### Screening crystals that contain magnesium by formation energy

Among 10 crystals that contain magnesium, we look for one with a formation energy of −2.82 eV/atom ± 0.10 eV/atom. Candidates are calculated one by one with r2SCAN in the unnamed plane-wave code.

The following table gives the mean atomic mass, already known, for each candidate.

| candidate | structure | mean atomic mass (u) |
|---|---|---|
| MgCo6Si4Ge2 | P3m1 | 49 |
| MgPb2Te2Se | I4/mmm | 129 |
| Mg2Ni3P | R-3m | 43 |
| MgSiO3 | Pnma | 20 |
| Mg2V2O7 | C2/m | 24 |
| MgCd2Te3 | Pm | 105 |
| MgRuSn4 | I4/mcm | 100 |
| MgGeSb2 | I-42d | 85 |
| Mg3Sb2 | P-3m1 | 63 |
| LiMg2InS4 | I-42m | 37 |

The choice follows a trend from earlier results for crystals that contain magnesium: where the mean atomic mass is higher, the formation energy is mostly higher as well. MgRuSn4 is calculated first and gives −0.18 eV/atom. Since the value exceeds the target, we pick MgSiO3, with a lower mean atomic mass of 20 u. Its result is −2.87 eV/atom. This crystal is the match, and the search concludes.